We look for the pressure that brings the lattice parameter b of C11F7 (C2/m) to 7.36 Å, allowing a tolerance of 0.02 Å. The calculations use r2SCAN+D3(BJ) in the unnamed code. Calculations are available only at 0, 2, 4 and 8 GPa, so the answer has to be one of these settings.

At 0 GPa, the starting point, the result is 7.64 Å. 2 GPa is the next choice: the value is too high, and pressure usually shortens the lattice parameters. It yields 7.42 Å.

We are closer but not there yet. Going further, to 8 GPa, yields 7.20 Å. A straight line through the last two runs reaches the target at about 3.6 GPa. The nearest available setting is 4 GPa, which gives 7.32 Å. Neither 2 GPa nor 4 GPa gives a result within the tolerance, although 7.36 Å lies between their results and the two are adjacent settings. The best we can report is 4 GPa, with 7.32 Å. A linear estimate places the target near 3.2 GPa.